**The ionisation energy of CdTe (zinc blende) as a function of thickness of a film with (110) faces**

Calculations with HSE06@PBE, run in GPAW 26.7.0, were set up to find the thickness of a film with (110) faces at which the ionisation energy of CdTe (zinc blende) reached 5.629 eV, give or take 0.006 eV. All crystal structures had been relaxed beforehand using PBEsol. Only a fixed set of settings was available for the simulations: 4.6, 9.2, 13.8 and 18.4 Å.

The initial run was made at 4.6 Å and gave 5.757 eV. The first run had used the setting at one end of the range, and its value came out too high. That left only settings on one side, so the next run used 13.8 Å, which gave 5.632 eV. With that, the target of 5.629 eV was met, and the search stopped.